We search for the pressure that brings the lattice parameter b of NaYZr2O6 (Amm2) to 5.704 Å within 0.003 Å, using PBE in the unnamed code. The setup permits calculations at 0, 1.5, 3 and 6 GPa and at no other settings.

We start at 0 GPa and obtain 5.741 Å.

The current result is too high, and pressure usually shortens the lattice parameters. The search therefore tries 3 GPa next and obtains 5.705 Å. That meets the target of 5.704 Å within the tolerance, and the search stops.